Biaxial strain in the (001) plane and the effective hole mass of ZrWO5 (Pm)

Calculations with r2SCAN in VASP 6.6.1 show at which biaxial strain in the (001) plane the effective hole mass of ZrWO5 (Pm) comes to 1.96 mₑ, within 0.01 mₑ. The available settings are -1, 0, +1 and +2 %. No others can be used.

We start at +2 %. The result is 2.08 mₑ. The search started from an extreme setting. That run gave a value that was too high. All remaining settings therefore lie on one side. The next choice was 0 %, which gave 1.94 mₑ. The target falls between the values at 0 % and +2 %. A run at +1 %, in between, gives 2.00 mₑ. The search stops here with no match. The results for 0 % and +1 % enclose the target of 1.96 mₑ, but neither is close enough. Of the two, 0 % is closer, with 1.94 mₑ. A linear estimate puts the target at about +0.3 %.